We seek the biaxial strain in the (001) plane at which Ga2AsCl (Pmn2_1) attains a minimum direct gap of 0.903 eV, within 0.030 eV, using PBEsol calculations in GPAW. Calculations are, however, available only at -2, -1, 0, +1 and +2 %, so the answer must be drawn from these settings alone.

Starting at +1 %, one obtains 0.823 eV. The result lies below the target, but one run cannot indicate the direction to move. A second run at 0 % gives 0.955 eV. No setting meets the requirement. The target of 0.903 eV lies between the results for 0 % and +1 %, which are neighbouring settings, but neither result is within the tolerance. The closer of the two is 0 %, with 0.955 eV. Linear interpolation between them reaches the target at about +0.4 %.